This search goes through 11 crystals that contain potassium looking for a formation energy of -2.30 eV/atom within 0.09 eV/atom. The formation energy of each candidate comes from a separate PBE+U calculation in VASP. For every candidate the mean atomic mass is known in advance, as shown here.

```
candidate,mean atomic mass (u)
KLi4VO5 (P-1),17.98
KNa3EuSn6 (P6_3/mmc),88.39
K2Tl3FeO4 (Ibam),81.12
KAl8Fe3O17 (Cm),23.95
K2Co2P2O9 (P-1),26.80
Cs2KNi2F9 (P6_3/mmc),42.38
K8VO6 (Cmc2_1),30.65
Rb2KNi2O4 (Cmcm),43.49
KNa3GdPb6 (P6_3/mmc),137.14
K2Ni4O7 (P-31m),32.69
KNa4MnO4 (Pmn2_1),25.00
```

Earlier results for crystals that contain potassium show that those with a higher mean atomic mass mostly have a higher formation energy. This guides which candidate to try next. For K8VO6, the first candidate, we get -1.69 eV/atom. That is too high, so we move to a crystal with a lower mean atomic mass: KLi4VO5, at 17.98 u. It gives -2.29 eV/atom. This crystal meets the target within the tolerance. The search took two runs in total.